### Selecting from crystals that contain oxygen by minimum direct gap

Using VASP with HSE06, we go through 9 crystals that contain oxygen, one at a time, to find a minimum direct gap of 4.1 eV within 0.1 eV. The crystal structures were relaxed beforehand with PBE. Below, each candidate is listed with its mean atomic mass, which we already know.

```
candidate,structure,mean atomic mass (u)
Mg3CdO4,Pm-3m,31.2
La2ScAlO6,P4/mmm,44.6
LaCuTeO,P4/nmm,86.5
V2O5,C2/c,26.0
SiO2,P6_3/mmc,20.0
ZrTiO4,P2_1,33.8
LaYSc2O6,R32,41.4
ZnO,wurtzite,40.7
GeSnO4,Pmn2_1,42.6
```

We let earlier results for crystals that contain oxygen guide the choice. In those, the ones with a higher mean atomic mass mostly have a smaller minimum direct gap. The first candidate is ZnO, with a minimum direct gap of 2.4 eV. The value falls short, so we look for a lower mean atomic mass. SiO2 has 20.0 u and gives 7.1 eV. A linear estimate from the last two results points to a mean atomic mass near 33.2 u. Among those left, ZrTiO4 is closest with 33.8 u, and its result is 4.1 eV. With this result within the tolerance, we have found our crystal after three runs in total.